# Tuning the in-plane stress of ScInO3 (P3m1) through the biaxial strain in the (11-20) plane

The question was which biaxial strain in the (11-20) plane brings the in-plane stress of ScInO3 (P3m1) to 3.401 GPa, give or take 0.400 GPa. I answered it with MACE-MPA-0 runs in MACE. We can only run it at -2.4, -1.2, +1.2 and +2.4 %.

First I tried -1.2 %. The result was -2.339 GPa. The value so far is too low. We know that more stretching needs more tensile stress. So I tried +2.4 % next. It gives 4.237 GPa. The runs at -1.2 % and +2.4 % bracket the target. Next was +1.2 %, in between. That gave 2.182 GPa. +1.2 % and +2.4 % are neighbours among the settings. The target of 3.401 GPa lies between their results, but neither is within the tolerance. The closest is +2.4 %, with 4.237 GPa. A straight line between the two reaches the target at about +1.9 %.